The task is to determine the biaxial strain in the (001) plane at which the in-plane stress of MgZnCdO3 (Cmc2_1) reaches 1.599 GPa, within 0.400 GPa. This is addressed by calculations with MACE-MPA-0+D3(BJ) in MACE. Only the following settings can be evaluated: -3, -1.5, +1.5 and +3 %.

An initial run is made at -3 % and gives -5.035 GPa. The value so far is too low. Since more stretching needs more tensile stress, the next run uses -1.5 %, which gives -2.325 GPa.

A straight line through the last two runs reaches the target at about +0.7 %. The nearest available setting is +1.5 %, which gives 1.700 GPa. This satisfies the tolerance, and the search is concluded.